The question was at which biaxial strain in the (0001) plane the density of TiSe2 (CdI2 type) would be 5.60 g/cm³, with a tolerance of 0.01 g/cm³. It was answered by runs with PBE+D3(BJ) in VASP 6.6.1. The available settings were limited to -1, -0.5, 0, +0.5 and +1 %, and no runs were made at other values.

The search began at +0.5 %, where the calculation gave 5.52 g/cm³. The result up to this point was too low. Because stretching a crystal usually lowers its density, the setting was changed to -0.5 %. This gave 5.60 g/cm³. The target of 5.60 g/cm³ was thereby met within the tolerance, and the search ended after two runs.